Suppose we need the volume per atom of Cu6TeSe5 (P3m1) to be 20.481 Å³, within 0.060 Å³. We find the biaxial strain in the (0001) plane that achieves this by calculating with PBE in VASP at one setting after another. Runs were not possible at arbitrary settings. We could use -2, -1, 0, +1 and +2 % and no others.

We begin at 0 % and obtain 21.108 Å³. The result so far is too high. Since stretching a crystal usually gives it more volume, the next setting should lie on the side that corrects this, so we ran -1 %, which gave 20.806 Å³. The last two runs define a straight line, and it meets the target at about -2.1 %. Since -2 % is the nearest setting we can use, we run there and find 20.506 Å³. This result meets the target within the tolerance, so we stopped the search at this point.